Using PBE in CP2K, we vary the biaxial strain in the (10-10) plane for CsVBr3 (P6_3/mmc) until its band gap comes to 0.99 eV, within 0.02 eV. The crystal structures were relaxed beforehand with PBEsol. We can run the calculations at 0, +1.5, +3 and +4.5 %, and at no other settings.

At 0 %, the first result is 0.61 eV. Since the first run already used a setting at the edge of the range and gave too low a value, only one direction is left. The run with +1.5 % gives 0.76 eV. A straight line through the last two runs reaches the target at about +3.8 %. The nearest available setting is +4.5 %, which gives 0.99 eV. That is close enough to the target of 0.99 eV, and the search stops.